Looking for a target effective electron mass among crystals that contain lead

We are looking for a crystal among 11 crystals that contain lead with an effective electron mass of 0.28 mₑ, give or take 0.03 mₑ. Each candidate is calculated in turn with GLLB-SC in GPAW 26.7.0. All geometries were relaxed with PBEsol beforehand. Earlier calculations give the minimum direct gap for each candidate:

| candidate | minimum direct gap (eV) |
|---|---|
| CdPbSe2 (R-3m) | 1.29 |
| ZnPbSeS (R3m) | 2.57 |
| Pb4SeS3 (Pm) | 0.83 |
| MgPbS2 (Pmmn) | 2.55 |
| BaZr2PbO6 (Amm2) | 6.40 |
| Pb3TeSeS (I4mm) | 0.82 |
| SiPbO4 (I-4) | 4.38 |
| BaPb2As2O8 (P1) | 5.80 |
| PbF2 (fluorite) | 7.33 |
| CdPbSe2 (P3m1) | 2.56 |
| CdSn2PbS4 (C2/m) | 1.27 |

To choose among the candidates, we lean on earlier results for crystals that contain lead. In those, a larger minimum direct gap mostly came with a larger effective electron mass.

The first candidate, SiPbO4, gives 0.89 mₑ. That is too high. The next candidate, Pb4SeS3, has a smaller minimum direct gap (0.83 eV) and gives 0.20 mₑ. A linear estimate based on the last two results lands at a minimum direct gap of about 1.24 eV. The nearest remaining candidate, CdSn2PbS4 (1.27 eV), gives 0.30 mₑ. So this crystal matches within the tolerance, and the search stops here.